The volume per atom of SnO2 (rutile) is to be brought to 12.02 Å³, within 0.02 Å³, by adjusting the pressure. Each run is a PBEsol calculation in VASP. Only the settings 0, 1.5, 3 and 6 GPa may be used for the runs.

The first calculation, at 0 GPa, yields 12.21 Å³. The search has so far produced a value that is too high. Because pressure lowers the volume per atom, it proceeds to 1.5 GPa, where the result is 12.12 Å³. From the last two runs, a linear estimate puts the target at about 3.2 GPa. At 3 GPa, the nearest setting to this, the result is 12.03 Å³. This falls within the tolerance of the target, so the search ends.